The biaxial strain in the (001) plane at which Ni7Pd (P2/m) attains a given volume per atom

The biaxial strain in the (001) plane is sought at which Ni7Pd (P2/m) has a volume per atom of 11.79 Å³, within 0.03 Å³, using calculations with MACE-MPA-0 in MACE. No settings other than -1.5, 0, +1.5 and +3 % were accessible to the calculations.

The first run, at −1.5 %, gives 11.33 Å³. The result is too low, and because stretching a crystal usually gives it more volume, the search moves to 0 %, where the value is 11.56 Å³. A straight line through the last two runs reaches the target at about +1.5 %. The nearest available setting, +1.5 %, gives 11.79 Å³. This is close enough to the target, and three runs suffice.

All runs are collected in the table below, in chronological order.

| strain (%) | volume per atom (Å³) |
|---|---|
| −1.5 | 11.33 |
| 0 | 11.56 |
| 1.5 | 11.79 |